# A worked example: setting the Fermi velocity of Pd (fcc) through the pressure

Our question concerns Pd (fcc): for which pressure is its Fermi velocity equal to 2.96 ×10⁵ m/s, within a tolerance of 0.01 ×10⁵ m/s? We answer it by calculation, using FLEUR MaX-R8.1 with revPBE. Before these calculations were made, the structures were relaxed with r2SCAN. Only the settings 0, 1.5, 3, 4.5 and 6 GPa are available for the calculations.

The first run, at 0 GPa, gives 2.87 ×10⁵ m/s. With the first run at an end of the range and its result too low, the remaining candidates lie on one side. 1.5 GPa is run next and gives 2.89 ×10⁵ m/s. Assuming a straight line through the two most recent points, we expect the target at about 6.7 GPa. The run at 6 GPa, the nearest available setting, gives 2.97 ×10⁵ m/s. This is within the tolerance of the target, so the search ends here after three runs.